Among 11 crystals that contain indium, we look for one with a band gap of 1.903 eV, to within 0.080 eV. Candidates are calculated one after another with PBE+D2 in Quantum ESPRESSO. Before these calculations, the structures were relaxed with PBEsol.

The following table lists the mean atomic mass of the candidates, which is known beforehand.

```
candidate          mean atomic mass (u)
GaInSbP (Pmm2)                     84.3
In4As3P (R3m)                      89.4
InNi2SbO6 (R3)                     45.0
InCu (P4/mmm)                      89.2
ScAlInN3 (C2/m)                    38.1
ScInN2 (R-3m)                      46.9
Al2GaInO6 (P-3m1)                  33.5
InBSbP (Pmm2)                      69.6
Sr2In3As3 (P4mm)                   93.1
AlInS3 (R32)                       47.6
Al2GaInS6 (P-3m1)                  43.1
```

The choice is guided by earlier results for crystals that contain indium: in these, a higher mean atomic mass mostly comes with a smaller band gap.

For AlInS3, the first candidate, the calculated band gap is 1.558 eV. Too low, so a lower mean atomic mass is chosen: ScAlInN3, at 38.1 u. Result: 1.893 eV. The tolerance is met, and the search ends with this crystal.